## Crystals that contain tin: looking for a chosen band gap

Which of 14 crystals that contain tin has a band gap of 4.742 eV, within 0.200 eV? We calculate the band gap one candidate at a time with PBE0@PBE in GPAW 26.7.0. All calculations start from structures relaxed with PBEsol.

We already have the mean atomic mass for all candidates, as listed below.

```
candidate	mean atomic mass (u)
GeSnS2 (Cmc2_1)	63.86
Mg2SiSnN4 (I-4)	31.43
Sr2Sn (Pnma)	97.98
SnSiO4 (Cmmm)	35.13
BaSn2PbS4 (C2/m)	88.77
SnPBr (Cm)	76.53
Hf2SnO6 (C222)	63.52
SnSb2O6 (P-31m)	50.91
Cs6ZnSnSe6 (Cm)	103.96
HfSnO4 (I4_1/a)	60.20
SnSiO4 (P2_1)	35.13
Si3SnO8 (P2/m)	27.58
Si3SnO8 (Pmmm)	27.58
Rb2SnBr6 (Fm-3m)	85.45
```

In earlier results for crystals that contain tin, the ones whose mean atomic mass is higher mostly have a band gap that is smaller, so the mean atomic mass is a useful guide here. To start, we calculate GeSnS2 and get 1.632 eV. Below the target. Si3SnO8 (P2/m) has a lower mean atomic mass, 27.58 u, and gives 5.730 eV. Being too high, this points towards a higher mean atomic mass. The candidate SnSiO4 (Cmmm), with a mean atomic mass of 35.13 u, gives 4.759 eV. This is the crystal we were looking for, so the search stops here.